This workflow looks for the biaxial strain in the (001) plane that brings the minimum direct gap of SrTiO3 (cubic perovskite) to 2.174 eV, allowing a deviation of 0.002 eV, and answers the question with PBE calculations in VASP. The available settings are -1, 0, +1 and +2 %, and runs at any other setting are not possible.

At +2 %, the starting point, the result is 2.086 eV.

With the starting setting at the edge of what is available and its result below the target, the search can only proceed in one direction. It moves to +1 %, where the calculation returns 2.129 eV.

The linear estimate from the last two runs is about 0.0 %. Taking the nearest available setting, 0 %, the calculation gives 2.174 eV.

The value is close enough to the target, and the workflow ends the search at this point.